Among 10 crystals of space group F-43m, I searched for the one whose band gap is 1.40 eV, with a tolerance of 0.10 eV. I calculated the band gap for each candidate in turn using PBE in GPAW. For each candidate, the mean nearest-neighbour distance is known from earlier calculations, as shown in the following table.

```
candidate   mean nearest-neighbour distance (Å)
Li2AuGe                                   2.708
RbClO4                                    1.777
Li2AlPd                                   2.649
BaMgHfTiO6                                2.160
SiGe5N8                                   1.903
MnGaNiPt                                  2.617
SrZrTiPbO6                                2.165
NaIO4                                     2.099
ZnNiCuPd                                  2.562
NaLiSiH6                                  1.739
```

My choice was guided by a trend in earlier results for crystals of space group F-43m: those with a larger mean nearest-neighbour distance mostly have a smaller band gap. My first calculation was for Li2AuGe, with a result of 0.00 eV. Since the result was below the target, I moved to a smaller mean nearest-neighbour distance and tried ZnNiCuPd (2.562 Å), which gave 0.00 eV. To bring the result up, I went to BaMgHfTiO6, which has a smaller mean nearest-neighbour distance (2.160 Å). Its result was 1.44 eV. This crystal matches the target of 1.40 eV within the tolerance, which ended my search.